**Search among crystals of space group P-3m1 for a given density**

Which of 14 crystals of space group P-3m1 has a density of 8.647 g/cm³, within 0.200 g/cm³? This was determined by calculating the density of one candidate at a time in VASP with PBE. Values of mean atomic mass are known in advance for all candidates and are shown below.

| candidate | mean atomic mass (u) |
|---|---|
| Ge3P2 | 55.97 |
| Ca2Ge3 | 59.61 |
| W2S3 | 92.77 |
| Bi3As2 | 155.36 |
| NdBi2S3 | 109.73 |
| ScAlN2 | 24.99 |
| Al3H8 | 8.09 |
| Lu2Si3P | 77.53 |
| Nb2Sb3 | 110.22 |
| MgCd5S6 | 64.89 |
| AlNi5 | 53.41 |
| K2HfSe3 | 82.27 |
| MnCu2 | 60.68 |
| Si2Bi2S | 101.24 |

For crystals of space group P-3m1, earlier results show that a higher mean atomic mass mostly goes with a higher density. This was used to guide the choice.

Starting with Ge3P2, a value of 4.778 g/cm³ is found.

As the result is below the target, Nb2Sb3 was chosen next for its higher mean atomic mass (110.22 u). This gives 7.758 g/cm³.

The value is too low. A candidate with a higher mean atomic mass, Bi3As2 at 155.36 u, was calculated next and yields 8.585 g/cm³.

This crystal meets the tolerance and is the one that was looked for.